Finding the share of Ga replaced by Al that gives GaAs (zinc blende) the maximum zone-centre vibration frequency we want

Which share of Ga replaced by Al gives GaAs (zinc blende) a maximum zone-centre vibration frequency of 255 cm⁻¹, to within 6 cm⁻¹? We find out by calculating with PET-OMAD-S in UPET 0.3.1. We can only run calculations at 0, 25, 50, 75 and 100 %, so those are the settings we have to work with.

We begin with 50 %, which gives 358 cm⁻¹.

We need a lower value but can't tell the direction from one run, so we check 100 %. It gives 374 cm⁻¹.

We went the wrong way, so the next run is at 25 %, on the other side. It gives 344 cm⁻¹.

Good direction, too short a step. We go further, to 0 %, and get 255 cm⁻¹.

That falls inside the tolerance around the target, and we are done after four runs.